Using CP2K and optB88-vdW, we sought the share of P replaced by As at which the mean nearest-neighbour distance of VP (NiAs type) comes to 2.51 Å, with a tolerance of 0.01 Å. Runs are available only at 0, 33.3, 50, 83.3 and 100 %.

A first calculation at 33.3 % yields 2.41 Å. That is too low, and one run does not show which way to go, so a second run follows at 83.3 %. It gives 2.46 Å. Still short of the target after the last step, we go further to 100 %, which yields 2.52 Å. The result is within tolerance, which ends the search after three runs. Exactly 2.51 Å would follow at roughly 97.2 %, interpolated between runs.